## Reaching a target lattice parameter c for SrSnS3 (R3m) by varying the pressure

The aim here is to find the pressure at which SrSnS3 (R3m) has a lattice parameter c of 24.866 Å, to within 0.030 Å, using PET-OMat-S in UPET. Runs are only possible at the following settings: 0, 1, 2 and 3 GPa.

The search begins at 3 GPa, with a result of 24.679 Å.

It is well established that pressure usually shortens the lattice parameters. With the current value too low, the sensible next choice is 1 GPa, and it yields 25.069 Å.

A linear estimate from the last two results puts the target near 2.0 GPa. We therefore run at 2 GPa, the closest available setting, and obtain 24.860 Å.

This is close enough to the target of 24.866 Å, within the tolerance, and the search ends after three runs.